# The band gap of CdMoSeO6 (single layer) versus the biaxial strain in its plane, and where it meets the target

To find the biaxial strain in its plane at which the band gap of CdMoSeO6 (single layer) comes to 3.773 eV (within 0.003 eV), I ran rSCAN calculations in VASP. Before these runs, all structures were relaxed with r2SCAN. Keep in mind that calculations could only be done for -3, -1.5, 0, +1.5 and +3 %.

At 0 %, the first calculation comes out at 3.735 eV. The result falls short, but one point can't tell which way to move. At −3 %, the second run gives 3.782 eV. The runs at −3 % and 0 % fall on either side of the target. Going to −1.5 %, between the two, gives 3.774 eV. At −1.5 %, with 3.774 eV, the target of 3.773 eV is met. In total it took three runs.